Here we search 13 crystals of four elements for one whose elastic constant C12 comes to 113.9 GPa within 6.0 GPa. Calculations with PET-OMat-S in UPET are run for one candidate at a time. Earlier calculations already give the mean nearest-neighbour distance of each candidate, as listed in the following table.

| candidate | structure | mean nearest-neighbour distance (Å) |
|---|---|---|
| Si4GePbN8 | I-4 | 1.78 |
| KGdCr2O6 | P4/mmm | 2.06 |
| MgZnIN | R3m | 2.41 |
| AlGa4Sb3As2 | R3m | 2.57 |
| ZnGa6SiN8 | P-42m | 1.89 |
| AlGa2PN2 | P3m1 | 2.01 |
| AlInSbN | P3m1 | 2.17 |
| Ni2Ir2SiGe | P4mm | 2.36 |
| Si2Ge2PbC5 | R3m | 1.96 |
| K4SrSe2I2 | P4/mmm | 3.24 |
| K2OsMoO6 | P4/mmm | 2.12 |
| NaYInAg | P4mm | 3.17 |
| BeFeNiSi | F-43m | 2.34 |

For crystals of four elements, earlier results show that the mean nearest-neighbour distance and the elastic constant C12 mostly move in opposite directions, so that a larger mean nearest-neighbour distance goes with a lower elastic constant C12. We used this trend to pick the next candidate. We begin the search with Si4GePbN8 and obtain an elastic constant C12 of 136.9 GPa. We need to bring the value down, so the next crystal should have a larger mean nearest-neighbour distance. We pick Si2Ge2PbC5 (1.96 Å) and get 68.0 GPa. A linear estimate from the last two results points to a mean nearest-neighbour distance of roughly 1.84 Å. Among the crystals not yet calculated, ZnGa6SiN8 is nearest at 1.89 Å, and we obtain 125.5 GPa. At this point the search comes to an end. The rule and the results so far call for a mean nearest-neighbour distance between 1.89 Å and 1.96 Å, but every candidate still untried lies outside that range. The closest value obtained was 125.5 GPa, for ZnGa6SiN8.